# The strain normal to the plane of AlP (zinc blende) as a function of biaxial strain in the (110) plane

The question here: at what biaxial strain in the (110) plane does the strain normal to the plane of AlP (zinc blende) reach 1.0 %, within 0.2 %? We answer it with SevenNet-l3i5+D3(BJ) calculations in SevenNet 0.13.0. Calculations can be done at -2.4, -1.2, +1.2 and +2.4 % and at no other settings.

Our first calculation is at -2.4 %, and it gives 1.9 %.

The current value is too high. From physics, a crystal that is stretched in a plane usually gets thinner across it, so the search moves on to -1.2 %. The result is 0.9 %.

That meets the target, so we stop after two runs.